The biaxial strain in the (100) plane at which Ti2Pb4Sb2O13 (Imm2) attains a prescribed strain normal to the plane

At which biaxial strain in the (100) plane does Ti2Pb4Sb2O13 (Imm2) reach a strain normal to the plane of 0.497 %, within 0.100 %? This is answered with PBE calculations in VASP. Only the settings -1.5, -0.75, +0.75 and +1.5 % are available for calculation.

At +0.75 %, the first run yields -0.478 %.

The last result was too low. The relevant physical fact is that a crystal that is stretched in a plane usually gets thinner across it. Accordingly, -0.75 % was chosen next. This run gave 0.514 %.

The target is met within the tolerance. The search ends with this run.

Interpolating between the runs, the exact target of 0.497 % lies at about -0.724 %.